Searching crystals that contain lead for a chosen formation energy

We have 10 crystals that contain lead and want one whose formation energy is -1.00 eV/atom, give or take 0.09 eV/atom. The formation energy is calculated with MACE at the MACE-MPA-0 level, one crystal at a time. Before we begin, it helps to look at the volume per atom of each candidate, known from earlier calculations.

| candidate | volume per atom (Å³) |
|---|---|
| ZrTiPb2O6 (P4/mmm) | 13.7 |
| HfTaPb2O6 (P4/mmm) | 14.0 |
| BaAl2PbO6 (R32) | 11.7 |
| Mg3Pb2As2O2 (I4/mmm) | 19.1 |
| CaTa2Pb2 (P4/nmm) | 25.0 |
| LaCuPb (P6_3/mmc) | 25.7 |
| HgSnPb2Te4 (P2/m) | 33.0 |
| ZrRuPb2O6 (P4/mmm) | 14.0 |
| ZrHfPb2O6 (I4/m) | 14.4 |
| Ba2ZrPbO6 (Fm-3m) | 15.9 |

A helpful pattern from earlier results on crystals that contain lead is that a larger volume per atom usually comes with a higher formation energy. We follow it when choosing.

Our first calculation is for HgSnPb2Te4, and it gives -0.29 eV/atom. That is too high, so we pick a crystal with a smaller volume per atom: LaCuPb, whose volume per atom is 25.7 Å³. It gives -0.41 eV/atom. Since the value is too high, we look for a smaller volume per atom. CaTa2Pb2 has 25.0 Å³, and its result is 0.62 eV/atom. Against the rule of thumb, CaTa2Pb2 takes us further from the target. This shows that volume per atom is not the only thing that matters, but we continue. We are above the target, so we go to Ba2ZrPbO6, whose volume per atom is smaller at 15.9 Å³. This gives -2.62 eV/atom. Fitting a straight line to the last two results, we expect the target near a volume per atom of 20.4 Å³. We try Mg3Pb2As2O2, the nearest remaining candidate at 19.1 Å³, and get -1.00 eV/atom. This is close enough, so this crystal is our answer after five runs.